### Determination of the number of layers at which MoSeS (P-3m1) attains a specified band gap

The aim is a band gap of 0.61 eV (tolerance 0.02 eV) for MoSeS (P-3m1), to be reached by adjusting the number of layers. All runs are carried out with FLEUR at the LDA (VWN) level. Structural relaxation was carried out in advance with PBE+D3(BJ). Only the settings 1, 2, 3 and 4 layers can be used for runs.

The first run, at 1 layer, gives 1.68 eV. The first run was made at an extreme of the available settings, and the value obtained was too high. Only the settings on one side therefore remain, and 2 layers is taken next. It gives 1.18 eV. The change was in the right direction but too small. A run further on, at 3 layers, gives 0.65 eV. The last step went in the right direction but not far enough, so 4 layers is tried next. It gives 0.61 eV. The target of 0.61 eV is thus reached at 4 layers, with 0.61 eV.